### The pressure at which MgGeO3 (R-3) reaches a given density

The runs below search for the pressure that gives MgGeO3 (R-3) a density of 4.967 g/cm³, allowing 0.020 g/cm³ either way. They were done with PET-OMAD-S in UPET. The data set contains runs for 0, 4, 8 and 12 GPa, and for no other settings.

Starting at 0 GPa, the calculation gives 4.916 g/cm³. The current value is too low, and pressure raises the density. The search therefore moves to 8 GPa, which gives 5.129 g/cm³.

The target lies between the results at 0 GPa and 8 GPa, so the next run is at 4 GPa, between the two. It gives 5.027 g/cm³. The search stops here without a setting that fits. The neighbouring settings 0 GPa and 4 GPa give results on both sides of 4.967 g/cm³, but both are outside the tolerance. The closer of the two is 0 GPa, with 4.916 g/cm³. A straight line between them suggests about 1.8 GPa as the point where the target would be met.